Which of 8 crystals of space group P4/nmm has a volume per atom of 11.9 Å³, within 0.4 Å³? We calculate the volume per atom with PBEsol in VASP, one candidate at a time.

Each candidate comes with a known mean atomic mass, listed here:

<table>
<tr><th>candidate</th><th>mean atomic mass (u)</th></tr>
<tr><td>WMoSi4</td><td>65.36</td></tr>
<tr><td>Ta4CoNi</td><td>140.24</td></tr>
<tr><td>BaGa2</td><td>92.26</td></tr>
<tr><td>ZrPdPb2</td><td>153.01</td></tr>
<tr><td>LaMnSi</td><td>73.98</td></tr>
<tr><td>Hg2SeS</td><td>128.05</td></tr>
<tr><td>ZrNbC2</td><td>52.04</td></tr>
<tr><td>NiCu</td><td>61.12</td></tr>
</table>

We can lean on earlier results for crystals of space group P4/nmm. In those, crystals with a higher mean atomic mass mostly had a larger volume per atom. The choice follows this trend.

First candidate: ZrPdPb2. Its volume per atom is 21.9 Å³.

This is too high, so we go to a crystal with a lower mean atomic mass. That is LaMnSi, with 73.98 u. Its result is 19.7 Å³.

Too high. The next candidate should have a lower mean atomic mass. We choose ZrNbC2, whose mean atomic mass is 52.04 u, and get 11.8 Å³.

The search is over after three runs: this crystal is the one we were looking for.